Strain along [11-20] under uniaxial stress required for a given transverse strain of ZnTe (wurtzite)

Calculations with PBEsol, carried out in VASP 6.6.1, are used to find the strain along [11-20] under uniaxial stress that brings the transverse strain of ZnTe (wurtzite) to -0.6 %, within 0.1 %. The data cover the settings -2, -1, +1 and +2 % and no others.

The first run, at +1 %, gives -0.3 %.

The value so far is too high. Since a crystal that is stretched in one direction usually shrinks across it, the next setting is +2 %, on the side this points to. It gives -0.6 %.

Here the result is close enough to -0.6 % to fall within the tolerance, which ends the search.